To find a crystal with an electron affinity of 3.465 eV (within 0.100 eV) among 13 films with (110) faces, I ran PBE calculations in GPAW 26.7.0, one candidate after another. Bear in mind that the structures were relaxed with a different method, PBEsol, before these runs. For each candidate, the band gap is known from earlier work, and I've listed it below.

```
candidate       crystal structure                     film  band gap (eV)
NaC(110)                 I4_1/acd                    7.1 Å           3.36
AlCuTe2(110)                I-42d                    4.2 Å           1.82
C(110)                    diamond          5.0 Å, H-capped           2.33
BeTe(110)             zinc blende                   13.9 Å           1.49
GaP(110)              zinc blende                   13.5 Å           0.99
SiTe2(110)                  I-42d                   11.1 Å           0.97
Hg5Te3Se2(110)                  –  12 Å, Se at the surface           0.29
GaAs(110)             zinc blende                    4.0 Å           1.61
MgO(110)                rock salt                    8.9 Å           2.10
GaN(110)              zinc blende                    4.9 Å           1.34
HfSnS4(110)                  Imma                   10.2 Å           1.17
GaCuSe2(110)                I-42d                   17.7 Å           0.76
ZrNF(110)            half-Heusler                    7.3 Å           3.24
```

I chose candidates with one trend in mind: in earlier results for films with (110) faces, those with a larger band gap tend to have a smaller electron affinity.

I started with MgO(110), which came out at 2.541 eV. Since the result is below the target, I picked BeTe(110), whose band gap is smaller, at 1.49 eV. It came out at 3.708 eV. A straight line through the last two results puts the target at a band gap of about 1.62 eV. Of those left, GaAs(110) comes nearest with 1.61 eV, and it gave 3.470 eV. This crystal fits the target, so no further candidates needed checking.